Looking for the right heat capacity at 300 K among crystals of two elements

Among 11 crystals of two elements, the aim is one with a heat capacity at 300 K of 24.8 J/(K·mol of atoms), give or take 0.3 J/(K·mol of atoms). The heat capacity at 300 K is calculated with PET-OMAD-S in UPET for one candidate after another. The table below lists the volume per atom of each candidate, taken from earlier calculations.

```
candidate,structure,volume per atom (Å³)
Hg2Pd,P4/mmm,21.568
ZrPt3,Cu3Au type,15.936
Ti3Hg,Pm-3n,16.752
CaSi2,I4_1/amd,19.954
AlPt,P2_13,14.406
RbCl,rock salt,35.014
TiFe,CsCl type,12.404
Be5Pt,F-43m,8.748
AlNi,C2/m,11.956
SiO2,P3_221,12.890
AgRh3,Cu3Au type,14.183
```

Guided by earlier results for crystals of two elements, the search relies on the finding that those with a larger volume per atom mostly show a higher heat capacity at 300 K.

The search starts with CaSi2, which gives 22.8 J/(K·mol of atoms).

To bring the value up, a crystal with a larger volume per atom is chosen: Hg2Pd, at 21.568 Å³. It gives 24.9 J/(K·mol of atoms).

That matches the target of 24.8 J/(K·mol of atoms), so this crystal is the one sought.